Matching a desired lattice parameter b within a set of crystals of space group C2/c that contain oxygen

Among 8 crystals of space group C2/c that contain oxygen, one with a lattice parameter b of 9.0121 Å (tolerance 0.0900 Å) is sought. Candidates are calculated one after the other with LDA in Quantum ESPRESSO.

The following table lists the candidates together with their known mean atomic mass.

| candidate | mean atomic mass (u) |
|---|---|
| MgSiO3 | 20.1 |
| CaCdSi2O6 | 30.5 |
| NbAlO4 | 30.6 |
| CaMgSi2O6 | 21.7 |
| Li2CuO2 | 21.9 |
| YNbO4 | 41.0 |
| LaNbO4 | 49.3 |
| Rb2Cr2O7 | 35.2 |

The choice of candidates is guided by earlier results for crystals of space group C2/c that contain oxygen, in which a higher mean atomic mass mostly came with a larger lattice parameter b.

Starting with NbAlO4, we obtain a lattice parameter b of 9.9529 Å.

The result lies above the target. We therefore move to a lower mean atomic mass and calculate Li2CuO2 (21.9 u), which yields 8.9807 Å.

It matches the target of 9.0121 Å within the tolerance, and the search stops after two runs.